At which biaxial strain in the (010) plane does the volume per atom of Mo2Se3S (Imm2) come to 20.46 Å³, within 0.05 Å³? r2SCAN+D3(BJ) calculations in VASP were used to find out. The available runs covered -1, 0, +1 and +2 %, and nothing in between or beyond.

The first run, at 0 %, gave 19.82 Å³. Because stretching a crystal usually gives it more volume, and because the value so far was too low, the search continued with +2 %. This run gave 20.46 Å³. This satisfied the target value, 20.46 Å³, within the tolerance. The search was stopped after two runs.